Finding the strain along [001] under uniaxial stress that gives TiN (rock salt) its wanted uniaxial stress

Which strain along [001] under uniaxial stress gives TiN (rock salt) a uniaxial stress of 16.415 GPa, within 2.000 GPa, is the question here, and calculations with LDA in SIESTA settle it. Only the settings -3, -1.5, +1.5 and +3 % enter the calculations, so the answer must come from among them.

Starting at -3 %, we find -23.486 GPa. The search now has a value that is too low. Because more stretching needs more tensile stress, it turns to -1.5 %, and this run produces -10.979 GPa. Drawing a straight line through the two latest results puts the target near +1.8 %. At +1.5 %, the closest setting on offer, the result is 9.361 GPa. The two most recent runs define a straight line that meets the target at about +2.5 %. The run at +3 %, the nearest available setting, gives 16.886 GPa. This is within the tolerance of the target value, so the search ends.